The aim is to find, among 11 crystals that contain magnesium, one with a band gap of 3.3 eV, to within 0.2 eV. The band gap is calculated with G0W0@LDA in ABINIT 10.8.3, one candidate at a time. Before the calculations, the structures were relaxed using PBEsol.

The candidates are listed below with their mean atomic mass, which is already known.

\begin{tabular}{lrr}
\hline
candidate & structure & mean atomic mass (u) \\
\hline
Mg2Si & antifluorite & 25.56 \\
MgZnO2 & P-6m2 & 30.42 \\
MgHgSe2 & P3m1 & 95.71 \\
Mg3Te2Se & P3m1 & 67.85 \\
MgH2 & Imma & 8.77 \\
CaMg2BiP & P3m1 & 65.73 \\
MgO & wurtzite & 20.15 \\
NaMgSb & P4/nmm & 56.35 \\
MgO & zinc blende & 20.15 \\
Mg2SeS & P4/mmm & 39.91 \\
MgO & rock salt & 20.15 \\
\hline
\end{tabular}

In crystals that contain magnesium, as earlier results show, a smaller band gap mostly accompanies a higher mean atomic mass. The search uses this as a guide. The first candidate is MgH2, with a band gap of 5.2 eV. Too high, so the search moves to a higher mean atomic mass and takes MgZnO2, with 30.42 u. The result is 3.4 eV. That matches the target of 3.3 eV within the tolerance, so this is the crystal looked for, found after two runs.